We seek, among 10 crystals that contain tellurium, a crystal with a density of 5.72 g/cm³ to within 0.10 g/cm³. Each candidate is calculated in turn with r2SCAN+rVV10+SOC, using the unnamed plane-wave code. The mean atomic mass is already known for every candidate and is listed in the table below.

```
candidate	structure	mean atomic mass (u)
BiSbTe2S	R3m	124
Cd2TeSe	P3m1	108
GaCuTeS	Cc	73
Ga2Cu2TeS3	C2	61
MoTe2	P6_3/mmc	117
GeSb2Te4	R3m	118
Ga2Cu2Te3S	C2	85
Zn3Te2Se	I-4m2	88
HfTi2Te3	P-62c	110
WTe2	P6_3/mmc	146
```

Earlier results for crystals that contain tellurium show that those with a higher mean atomic mass mostly have a higher density as well, and this guides the choice among the candidates.

The first candidate is MoTe2, whose density comes out as 7.57 g/cm³. The value is above the target, and the next candidate is therefore Ga2Cu2Te3S, whose mean atomic mass of 85 u is lower. Its result is 5.76 g/cm³. This meets the target 5.72 g/cm³ within the tolerance, and the search among the crystals concludes after two runs.